For a set of 14 crystals of three elements, a candidate with a density of 9.18 g/cm³, within 0.20 g/cm³, was sought. The calculations were performed with UPET 0.3.1 and PET-OMAD-S, one candidate at a time. The mean atomic mass of each candidate, which is already known, is listed in the following table.

| candidate | mean atomic mass (u) |
|---|---|
| GaInS3 (R3c) | 56.14 |
| LaNi2Si3 (P6/mmm) | 56.76 |
| LuTaO4 (P2/c) | 69.99 |
| GaAgO2 (R3m) | 52.40 |
| AlBP2 (P3m1) | 24.93 |
| HfSnO4 (Cmmm) | 60.20 |
| Sr2FeH6 (Fm-3m) | 26.35 |
| TaAgO3 (cubic perovskite) | 67.36 |
| BaTiO3 (Amm2) | 46.64 |
| Cs3KCl4 (Pm-3m) | 72.45 |
| Tl3I2Br (P4/mmm) | 157.81 |
| Si3GeC2 (Imm2) | 30.15 |
| TaV3C4 (Cmmm) | 47.73 |
| Ga4B3P7 (Cm) | 37.72 |

Among crystals of three elements, a higher mean atomic mass has been found in earlier results to go mostly with a higher density, and the selection was guided accordingly.

1. For HfSnO4, the first candidate, the density was calculated as 8.13 g/cm³.
2. The result lay below the target. Accordingly, a candidate with a higher mean atomic mass was selected, namely LuTaO4 (69.99 u), which gave 9.32 g/cm³.

This crystal is therefore the one that was sought, and the search was ended.